Calculations with PET-OMat-S in UPET are carried out at several values of the strain along [11-20] under uniaxial stress until the transverse strain of Ti2Nb3CrN6 (P3m1) lies within 0.070 % of −0.295 %. Only the settings -2, -1, +1 and +2 % may be used for the runs.

The initial run is made at −1 % and gives 0.343 %. The last value was too high, and a crystal that is stretched in one direction usually shrinks across it. Accordingly, +1 % is tried next and yields −0.340 %. This falls within the tolerance of the target, so the search ends.